## Finding the pressure for a target volume per atom in BaIBr (half-Heusler)

This search concerns BaIBr (half-Heusler) and its volume per atom. The target is 33.9 Å³, with a tolerance of 0.4 Å³. The setting to vary is the pressure, and the runs use PBEsol in ABINIT. Calculations are available only at 0, 2, 4 and 8 GPa.

A first calculation at 0 GPa yields 41.4 Å³. At this point the value is too high. The relevant fact is that pressure lowers the volume per atom. This points to 4 GPa as the next setting. The run gives 36.6 Å³. The last two runs define a straight line. That line meets the target at about 6.3 GPa. The next run is at the nearest available setting, 8 GPa, and gives 33.7 Å³. The result falls inside the tolerance. The search is complete.